Which of the films with (010) faces has the ionisation energy we are after

Which of the 9 films with (010) faces has an ionisation energy of 6.119 eV, give or take 0.050 eV? I checked one candidate at a time with PBEsol+D3 calculations in SIESTA. These calculations start from structures that had already been relaxed with PBEsol. I have listed the band gap for every candidate below, as known from earlier calculations.

```
candidate        crystal structure    film  band gap (eV)
LiC(010)                      Immm  21.7 Å          2.560
MgCd3S4(010)                P2_1/m   3.8 Å          1.363
LiInF4(010)                   Pbcn  11.7 Å          3.072
Si2GeN4(010)                P2_1/m   5.9 Å          1.628
CaPbF4(010)                 P2_1/m   5.6 Å          4.639
Al5As4P(010)                    Cm   8.0 Å          1.105
NaLiAl2Se4(010)             C222_1   9.6 Å          1.141
Na2ZnSnO4(010)                C2/m   6.3 Å          1.319
MgZnCd2S4(010)                  Cm   6.0 Å          2.664
```

The guide here was a trend from earlier results for films with (010) faces, in which a larger band gap mostly comes with a higher ionisation energy. I started with Na2ZnSnO4(010), which gave 4.845 eV. To bring the value up, I chose MgZnCd2S4(010), with a larger band gap of 2.664 eV, and it gave 6.203 eV. The last two results, joined by a straight line, point to a band gap of about 2.581 eV. Among those left, LiC(010) is closest with 2.560 eV. Its result was 6.129 eV. Since this is within the tolerance, this crystal is the answer, found after three runs.